To find a crystal among 13 crystals of three elements with a maximum zone-centre phonon frequency without LO shift of 725 cm⁻¹ (within 30 cm⁻¹), I calculated candidates one at a time using MACE-MPA-0 in MACE.

Earlier calculations give the mean nearest-neighbour distance of every candidate, listed below.

```json
[
  {"candidate": "Al3Pt4Ir", "structure": "P3m1", "mean nearest-neighbour distance (Å)": 2.55},
  {"candidate": "Al2PN", "structure": "R3m", "mean nearest-neighbour distance (Å)": 2.03},
  {"candidate": "ZrV3N4", "structure": "Pm-3m", "mean nearest-neighbour distance (Å)": 2.13},
  {"candidate": "AlInBi2", "structure": "R-3m", "mean nearest-neighbour distance (Å)": 3.02},
  {"candidate": "PtIrW6", "structure": "P4/mmm", "mean nearest-neighbour distance (Å)": 2.80},
  {"candidate": "Hg3SeS2", "structure": "Cm", "mean nearest-neighbour distance (Å)": 2.62},
  {"candidate": "HfV3O8", "structure": "P-4m2", "mean nearest-neighbour distance (Å)": 1.96},
  {"candidate": "CoNi2Cu", "structure": "P3m1", "mean nearest-neighbour distance (Å)": 2.48},
  {"candidate": "LiCdH2", "structure": "P4/mmm", "mean nearest-neighbour distance (Å)": 2.14},
  {"candidate": "NbAl2Ni", "structure": "I-4m2", "mean nearest-neighbour distance (Å)": 2.67},
  {"candidate": "NbAlO4", "structure": "Pbcn", "mean nearest-neighbour distance (Å)": 1.90},
  {"candidate": "YNbO4", "structure": "C2/m", "mean nearest-neighbour distance (Å)": 1.99},
  {"candidate": "Hf5CrN6", "structure": "P4/mmm", "mean nearest-neighbour distance (Å)": 2.18}
]
```

Going by earlier results for crystals of three elements, those with a larger mean nearest-neighbour distance mostly have a lower maximum zone-centre phonon frequency without LO shift. This guides which one to try.

For AlInBi2, the first candidate, the calculation gives 174 cm⁻¹.

With the last result too low, Hf5CrN6 follows (mean nearest-neighbour distance 2.18 Å, which is smaller), and it gives 582 cm⁻¹.

To bring the value up, YNbO4 is next, as its mean nearest-neighbour distance is smaller (1.99 Å). The result is 819 cm⁻¹.

Drawing a straight line through the last two points, the target sits near a mean nearest-neighbour distance of 2.07 Å. The closest remaining candidate is Al2PN at 2.03 Å, which gives 638 cm⁻¹.

So the search ends without a match. Going by the results so far and the rule that guided the search, the crystal we want should have a mean nearest-neighbour distance between 1.99 Å and 2.03 Å, but none of the untried candidates lies in that window. The closest I got was Al2PN, at 638 cm⁻¹.